For CdTe (rock salt), we search for the biaxial strain in the (110) plane that gives a density of 6.87 g/cm³, within 0.01 g/cm³, using MACE-MPA-0 as implemented in MACE 0.3.16. We compute this quantity only at -1.5, -0.75, 0, +0.75 and +1.5 %.

At -1.5 %, the calculation yields 6.98 g/cm³. With the current value too high, we turn to -0.75 %, because stretching a crystal usually lowers its density. This run yields 6.93 g/cm³. From a linear estimate, the target lies at about +0.15 %. The nearest setting we can use is 0 %, and it yields 6.87 g/cm³. With this value inside the tolerance around the target of 6.87 g/cm³, the search concludes.